Which of 11 crystals that contain lithium has a Debye temperature of 483.86 K, within 10.00 K? To find out, the Debye temperature is calculated with PET-OMat-S in UPET for one candidate at a time.

The following table gives the mean nearest-neighbour distance for each candidate. All values come from earlier calculations.

<table>
<tr><th>candidate</th><th>mean nearest-neighbour distance (Å)</th></tr>
<tr><td>LiCe2ZnIn2 (P-6m2)</td><td>2.886</td></tr>
<tr><td>Li3PdRu3O8 (R-3m)</td><td>2.082</td></tr>
<tr><td>LiRuP (P-62m)</td><td>2.396</td></tr>
<tr><td>LiTiS2 (R-3m)</td><td>2.503</td></tr>
<tr><td>NaLiAu2Ge2 (Imm2)</td><td>2.710</td></tr>
<tr><td>LiAu2H6 (P321)</td><td>1.841</td></tr>
<tr><td>Li2TiCoAs2 (P-4m2)</td><td>2.562</td></tr>
<tr><td>KLi6Sc (R-3m)</td><td>3.003</td></tr>
<tr><td>Li2AlGaTe4 (I-4)</td><td>2.682</td></tr>
<tr><td>Li12WMoN8 (P-4m2)</td><td>1.976</td></tr>
<tr><td>Li2Zn (P6/mmm)</td><td>2.602</td></tr>
</table>

The search is guided by a trend seen in earlier results for crystals that contain lithium, namely that those with a larger mean nearest-neighbour distance mostly have a lower Debye temperature. Starting with NaLiAu2Ge2, we obtain a Debye temperature of 195.73 K. To raise the value, the next candidate is Li12WMoN8, with a smaller mean nearest-neighbour distance, namely 1.976 Å. Its result is 682.95 K. From a straight line through the two latest results, the target should be near a mean nearest-neighbour distance of 2.276 Å. The nearest candidate left is LiRuP, at 2.396 Å, with a result of 483.69 K. Since the result falls within the tolerance, the search ends with this crystal.